Solving for shear strain between [100] and [010]: the band gap of BaSrZr2O6 (Amm2)

We look for the shear strain between [100] and [010] that brings the band gap of BaSrZr2O6 (Amm2) to 5.016 eV within 0.006 eV, using HSE06@PBE in GPAW 26.7.0. Before these calculations, PBEsol relaxes the crystal structures. The set of possible settings consists of 0, +1.12, +2.25 and +3.38 % and nothing in between.

We begin with 0 %. The result is 5.139 eV. The run at the extreme setting returns a value above the target. This leaves settings on one side only, and the next candidate there is +1.12 %. It yields 5.114 eV. The value approaches the target without reaching it, so we run at +2.25 %. The result is 5.068 eV. Through the last two results, a straight line hits the target near +3.5 %. At +3.38 %, the nearest setting we can use, we get 5.016 eV. That is close enough to the target 5.016 eV, and the search ends. It takes four runs in total.

All runs from the steps above appear below, in the order of calculation.

| strain (%) | band gap (eV) |
|---|---|
| 0 | 5.139 |
| 1.12 | 5.114 |
| 2.25 | 5.068 |
| 3.38 | 5.016 |